Finding the share of In replaced by Al at which InP (zinc blende) reaches a chosen Poisson's ratio

For InP (zinc blende), we look for the share of In replaced by Al that brings the Poisson's ratio to 0.263, allowing a tolerance of 0.001. Each run is a calculation with PBE in VASP. It is worth stating the constraint explicitly: the only settings available for runs are 0, 25, 50, 75 and 100 %.

The first calculation is done at 75 %. It gives 0.267. The result lies above the target, and one run alone does not tell us the direction. At 50 % we get 0.271. A linear estimate from the last two runs puts the target at roughly 100 %. The nearest setting is 100 %, which gives 0.261. No setting delivers a result within the tolerance. The target of 0.263 is bracketed by the adjacent settings 75 % and 100 %, but neither one is close enough. We therefore report 100 %, with 0.261, as the nearest, and note that a linear estimate puts the target at about 92 %.